The objective was a transverse strain of 0.43 % (tolerance 0.04 %) for MnNiSeS (Pmc2_1), adjusted through the strain along [100] under uniaxial stress. Runs were done in CP2K with LDA. No runs could be made outside the settings -1, -0.5, +0.5 and +1 %.

A first calculation at +0.5 % returned -0.22 %. The last result was too low. The next setting, -0.5 %, was chosen on the side indicated by the fact that a crystal that is stretched in one direction usually shrinks across it. It gave 0.21 %. A linear estimate from the last two results put the target at about -1.01 %. The run was made at -1 %, the closest setting, and gave 0.41 %. That value lay within the tolerance, and the search was closed.